### Finding the pressure that gives VB2 (P6/mmm) a chosen mean nearest-neighbour distance

The aim is to find the pressure that brings the mean nearest-neighbour distance of VB2 (P6/mmm) to 1.886 Å, to within 0.001 Å. Calculations use r2SCAN in VASP 6.6.1. Only the settings 0, 5, 10 and 15 GPa are available for runs.

First, at 0 GPa: 1.914 Å. Next comes 5 GPa, chosen because pressure usually brings the atoms closer together and the value so far is too high. This run gives 1.904 Å. From a straight line through the two latest results, the target should lie near 14.0 GPa. The closest setting, 15 GPa, gives 1.886 Å. The target of 1.886 Å is thus met within the tolerance after three runs.

For reference, all runs appear in the following table in order of execution.

```
pressure (GPa)	mean nearest-neighbour distance (Å)
0	1.914
5	1.904
15	1.886
```